I searched for the pressure that gave Os (hcp) a lattice parameter c of 4.3056 Å within 0.0010 Å, calculating each setting with PET-OMAD-S in UPET. I was limited to runs at 0, 1.5, 3, 4.5 and 6 GPa, so no intermediate settings were tried.

The starting point was 1.5 GPa, and the run there gave 4.3007 Å. The result so far was too low, and pressure usually shortens the lattice parameters. That pointed to 0 GPa as the next setting, which gave 4.3062 Å. The result was within the tolerance, which ended the search after two runs.